### Effect of biaxial strain in the (010) plane on the Fermi velocity of TiMo2 (Fmmm)

This section determines the biaxial strain in the (010) plane at which TiMo2 (Fmmm) has a Fermi velocity of 4.495 ×10⁵ m/s, within 0.009 ×10⁵ m/s, using PBEsol in Elk. At present, runs can be set up at 0, +0.5, +1 and +1.5 % only.

The first run, at 0 %, gives 4.676 ×10⁵ m/s. A value that is too high, from a first run at an extreme setting, leaves settings on one side only. Next in line was +1 %, which gave 4.560 ×10⁵ m/s.

According to a straight line through the last two runs, about +1.56 % should meet the target. The run at +1.5 %, the closest setting, gives 4.495 ×10⁵ m/s. That is close enough to 4.495 ×10⁵ m/s, so the search stops after three runs.